The question is which biaxial strain in the (100) plane gives ZrHfNi8As4 (Cmmm) a mean nearest-neighbour distance of 2.3800 Å, within 0.0020 Å. It is answered by calculations with PBEsol, carried out in VASP. Calculations are available only at the following settings: -2, -1, 0, +1 and +2 %.

The first run, at +2 %, gives 2.4037 Å. As the result to date is too high, and because stretching a crystal usually moves its atoms apart, the search moves to 0 %. This gives 2.3917 Å. A linear estimate from the last two runs puts the target at about -2.0 %. The closest setting available is -2 %, and it gives 2.3629 Å. A straight line through the last two runs reaches the target at about -0.8 %. The nearest available setting is -1 %, which gives 2.3793 Å. That is close enough to 2.3800 Å, and no further runs are made. In total four runs were needed.